**Longitudinal speed of sound among crystals that contain molybdenum**

Search across 14 crystals that contain molybdenum. Target longitudinal speed of sound: 5.25 km/s ± 0.10 km/s. Each candidate is run with PET-OMat-S in UPET. Volume per atom of the candidates, from earlier calculations:

```
candidate           volume per atom (Å³)
Ti2Mo2CN (I-4m2)                  12.761
W2MoSi6 (I4/mmm)                  13.641
Na4WMoO8 (F-43m)                  14.096
NbWMo2Si2C2 (P3m1)                12.940
Mo3Si4Ge2 (C2/m)                  14.149
Ru5Mo3 (Pmm2)                     14.504
W3Mo2Si10 (C2/m)                  13.633
TlMo3N (Pm-3m)                    14.756
VMoGe4 (Pmc2_1)                   15.805
W5Mo3 (R32)                       16.276
VNi4Mo (C2/m)                     11.867
TaMoN2 (P6_3/mmc)                 10.497
TaNb3Mo2C3 (P3m1)                 13.654
AgMo (Cmmm)                       16.431
```

For crystals that contain molybdenum, a larger volume per atom has mostly gone with a lower longitudinal speed of sound in earlier results. That trend steers the selection. Mo3Si4Ge2 is run first and gives 7.30 km/s. The result is above target, so AgMo, with a larger volume per atom of 16.431 Å³, is next. It gives 4.64 km/s. A straight line through the last two results puts the target at a volume per atom of about 15.908 Å³. Closest remaining: VMoGe4 (15.805 Å³), giving 5.80 km/s. Line through the last two results: volume per atom ≈ 16.102 Å³. Nearest candidate left is W5Mo3 at 16.276 Å³. It gives 5.20 km/s. Target met. This crystal ends the search after four runs.